**Search for a specified maximum zone-centre phonon frequency without LO shift among crystals of the CdI2 type**

The task is to identify which of 11 crystals of the CdI2 type has a maximum zone-centre phonon frequency without LO shift of 558 cm⁻¹, within 7 cm⁻¹. The maximum zone-centre phonon frequency without LO shift is calculated for one candidate at a time with PBE+D3(BJ) in VASP 6.6.1.

For each candidate, the volume per atom is already known from previous calculations and is listed below.

```
candidate,volume per atom (Å³)
TaSe2,21.003
BaI2,50.181
VSe2,18.778
PtSe2,19.784
HfO2,13.928
ZrSe2,24.315
HfSe2,24.209
VTe2,23.424
TiSe2,20.503
IrTe2,23.695
SiTe2,26.351
```

Earlier results for crystals of the CdI2 type show that those with a larger volume per atom mostly have a lower maximum zone-centre phonon frequency without LO shift. This guides the choice of the next candidate. For PtSe2, the first candidate, the calculated maximum zone-centre phonon frequency without LO shift is 216 cm⁻¹. With the result too low, a candidate with a smaller volume per atom is selected, namely HfO2 at 13.928 Å³. It yields 556 cm⁻¹. The search is therefore complete, with this crystal as the result after two runs.